The in-plane stress of AlGaAsP (Pmm2) is to be brought to -1.771 GPa, within 0.300 GPa, by choice of the biaxial strain in the (010) plane. Runs at several settings are calculated with GFN1-xTB in tblite. No settings other than -2.4, -1.2, +1.2 and +2.4 % are accessible for the runs.

The search is started at -2.4 %, where -3.200 GPa results. It is known that more stretching needs more tensile stress. With the current value too low, the search was therefore moved to -1.2 %, which gave -1.581 GPa.

With this, the target of -1.771 GPa is met within the tolerance, and the search is ended. About -1.34 % is obtained by interpolation as the setting for exactly -1.771 GPa.